Searching films that contain oxygen for a target ionisation energy

The task is to find, among 9 films that contain oxygen, one with an ionisation energy of 8.01 eV, to within 0.10 eV. Each candidate is calculated separately with PBE in Quantum ESPRESSO 7.5. Previous calculations provide the mean nearest-neighbour distance of each candidate. They are listed in the table below.

```
candidate,crystal structure,film,mean nearest-neighbour distance (Å)
LaSO(110),Cmce,8.2 Å,2.21
GeO2(100),Pbcn,4.4 Å,1.77
MgSnO3(0001),R-3,14.3 Å,2.03
TiGeO4(010),Cmmm,16.3 Å,1.90
MgZnO2(110),P4/mmm,8.6 Å,2.13
CaWO4(001),I4_1/a,11.5 Å,1.91
ZnO(10-10),wurtzite,11.4 Å,1.94
AlInHgO4(11-20),R3m,6.7 Å,1.93
Ag2O(111),Pn-3m,5.6 Å,2.09
```

For films that contain oxygen, previous results suggest a simple guide: where the mean nearest-neighbour distance is larger, the ionisation energy is mostly lower. The candidates are picked with this in mind.

The first candidate is MgZnO2(110), with an ionisation energy of 4.61 eV.

Since the result lies below the target, we turn to a crystal with a smaller mean nearest-neighbour distance. This is GeO2(100), at 1.77 Å, and it gives 8.05 eV.

This is close enough to 8.01 eV, so this crystal is the answer to the search.